The shear modulus of 8 crystals of space group P2_1/m is calculated one candidate after another with PBE+D3(BJ) in VASP, until one is within 1 GPa of 19 GPa.

From earlier calculations, the mean nearest-neighbour distance of each candidate is known. The values are given in the following table.

| candidate | mean nearest-neighbour distance (Å) |
|---|---|
| TiS3 | 2.25 |
| GeSeS | 2.46 |
| ZrS3 | 2.34 |
| Al2SeS | 2.39 |
| PtSeS | 2.43 |
| HfS3 | 2.33 |
| In2SeS | 2.62 |
| HfTiN2Cl2 | 2.19 |

Earlier results for crystals of space group P2_1/m show that those with a larger mean nearest-neighbour distance mostly have a lower shear modulus. This was used to guide the choice.

Starting with HfS3, the calculated shear modulus is 28 GPa. Because the result is too high, PtSeS is calculated next, as its mean nearest-neighbour distance of 2.43 Å is larger. It gives 44 GPa. Contrary to the rule of thumb, PtSeS gives a value further from the target, so mean nearest-neighbour distance is not the only factor. Because the result is too high, In2SeS is calculated next, as its mean nearest-neighbour distance of 2.62 Å is larger. It gives 18 GPa. Since the result agrees with 19 GPa, this crystal is the one that was looked for.